This search runs through 12 crystals that contain gallium one at a time, calculating the formation energy with PBE in the unnamed code, until one gives −0.4450 eV/atom within 0.0100 eV/atom. The table lists the mean nearest-neighbour distance of every candidate, taken from earlier calculations.

```
candidate,structure,mean nearest-neighbour distance (Å)
Al2Ga2SbAs3,Fmm2,2.509
GaInS3,P6_3/mmc,2.482
Al3Ga3Sb2As4,Cm,2.514
Al3Ga4InAs8,P3m1,2.492
Al3Ga3As4P2,Cm,2.418
Ca3Al2GaSb,Imm2,2.868
GaIn4As2P3,I-4m2,2.562
GaSb,wurtzite,2.687
LaGaIn2O6,R3,2.093
SrAl2GaSi,P-3m1,2.701
Al2GaIn2P5,Pm,2.423
GaAuGeTe2Se2,C2,2.543
```

Earlier results for crystals that contain gallium show that those with a larger mean nearest-neighbour distance mostly have a higher formation energy. This guides the choice of candidates. First, LaGaIn2O6 is calculated. Result: −2.0270 eV/atom. Since the value is below the target, the search moves to a larger mean nearest-neighbour distance. GaSb, at 2.687 Å, yields −0.1515 eV/atom. A straight line through the two latest results gives a mean nearest-neighbour distance of about 2.594 Å. GaIn4As2P3 comes nearest with 2.562 Å, and its result is −0.2555 eV/atom. By a linear estimate, the target corresponds to a mean nearest-neighbour distance of about 2.334 Å. Among the remaining crystals, Al3Ga3As4P2 at 2.418 Å is closest. It gives −0.4514 eV/atom. With this result inside the tolerance, the crystal is identified and the search is complete after four runs.